## Biaxial strain in the (0001) plane at which Cd4TeSe2S (P3m1) attains the wanted volume per atom

The biaxial strain in the (0001) plane at which the volume per atom of Cd4TeSe2S (P3m1) reaches 28.371 Å³ within 0.040 Å³ is sought. It is determined by Stillinger-Weber calculations with LAMMPS. Only -1, -0.5, 0, +0.5 and +1 % are supported as settings for new runs.

The calculation at +0.5 % yields 28.580 Å³.

It is known that stretching a crystal usually gives it more volume. With the current value too high, 0 % was therefore chosen next, and 28.386 Å³ was obtained.

The target of 28.371 Å³ is thus met within the tolerance, and the search is concluded after two runs.